The question is at which thickness of a film with (10-10) faces the surface energy of ZrSiC2 (P6_3mc) comes to 1.306 J/m² to within 0.020 J/m². It is answered by calculations with PBEsol in VASP. No setting other than 5.7, 8.6, 11.5 and 14.3 Å can be used in the runs.

The first run is made at 5.7 Å and gives 1.428 J/m². The first run used an end setting of the range and its result was too high, so only settings on one side remain. The next is 11.5 Å, which gives 1.154 J/m². Since the target falls between the values at 5.7 Å and 11.5 Å, 8.6 Å is chosen next and yields 1.294 J/m². That lies within the tolerance, and no further runs are needed.